Among 10 crystals of space group R-3m, a crystal with a density of 9.645 g/cm³, within 0.200 g/cm³, was sought. Candidates were calculated one after another with PET-OMat-S in UPET.

The known values of mean atomic mass for the candidates were:

```
candidate,mean atomic mass (u)
LiVS2,30.5
CoNiSi4,38.3
AlGaAu2O4,69.3
ZrTiN2,41.8
Li2Mn3NiO8,26.1
CoAg,83.4
Li2ScVRh4,65.2
GaInO2,54.1
FeNi2Pt,92.1
NaCrO2,26.7
```

Earlier results for crystals of space group R-3m had shown that those with a higher mean atomic mass mostly had a higher density. This guided the choice of candidates.

The search started with ZrTiN2, for which the result was 6.364 g/cm³. The result fell short of the target, and AlGaAu2O4, whose mean atomic mass was 69.3 u, was chosen for its higher mean atomic mass. It gave 9.606 g/cm³. This crystal met the tolerance, and the search stopped after two runs.